**Finding the pressure that gives V3Si (Pm-3n) the wanted lattice parameter a**

At which pressure does the lattice parameter a of V3Si (Pm-3n) reach 4.640 Å, within 0.004 Å? I ran r2SCAN calculations in VASP 6.6.1 to find out. The runs are limited to the following settings: 0, 3, 6, 9 and 12 GPa.

The first calculation, at 0 GPa, gives 4.682 Å.

Pressure usually shortens the lattice parameters. Given that the value is too high, 6 GPa is the sensible next setting, and it gives 4.639 Å.

So 6 GPa it is, with 4.639 Å, close enough to 4.640 Å. That took two runs.